Runs with vdW-DF-cx in VASP were made to find the thickness of a film with (110) faces at which BN (zinc blende) had an electron affinity of 4.232 eV, within 0.010 eV. The geometries had been relaxed with a different method, PBEsol, prior to these calculations. Calculations could be carried out only at 5.1, 7.6, 10.2 and 12.7 Å.

A first calculation was made at 12.7 Å. The result was 4.257 eV. A value that was too high came from the first run, which had used the setting at the end of the range. The search therefore continued with 7.6 Å on the only side left, and this run gave 4.228 eV. The tolerance was met at this point, and the search ended.